This part records a search among 9 crystals with the cubic perovskite structure for a longitudinal speed of sound of 9.59 km/s, within 0.20 km/s. Each candidate was calculated on its own with PBE in VASP.

For reference, this table shows the mean nearest-neighbour distance of each candidate from earlier calculations.

| candidate | mean nearest-neighbour distance (Å) |
|---|---|
| SnPbO3 | 2.2340 |
| ScAlO3 | 1.9736 |
| BaTiO3 | 2.1773 |
| RbCdCl3 | 2.8599 |
| SnSiO3 | 2.0094 |
| SiPbO3 | 2.0287 |
| CsTlBr3 | 3.1806 |
| YCoO3 | 2.0216 |
| KMnF3 | 2.3005 |

Earlier results show that, among crystals with the cubic perovskite structure, a larger mean nearest-neighbour distance mostly goes with a lower longitudinal speed of sound. This guided which candidate I tried next. First I calculated KMnF3 and got 5.51 km/s. That is too low, so I moved to a crystal with a smaller mean nearest-neighbour distance: ScAlO3, at 1.9736 Å. It gave 9.57 km/s. This crystal is the one I was looking for, so the search ends here.